We determine the strain along [11-20] under uniaxial stress at which the minimum direct gap of Sc2AlN3 (P-3m1) reaches 1.227 eV to within 0.001 eV, using PBEsol calculations performed with VASP. Calculations could be carried out only at -1, 0, +1 and +2 %.

The first run, at 0 %, gives 1.225 eV. This value is too low, and since a single run does not indicate the direction of change, a second run is made at +1 %. It gives 1.231 eV. Results for the neighbouring settings 0 % and +1 % lie on either side of the target of 1.227 eV, and neither is within the tolerance. The best available setting is thus 0 %, which gives 1.225 eV. Interpolating linearly between the two results yields an estimate of about +0.3 %.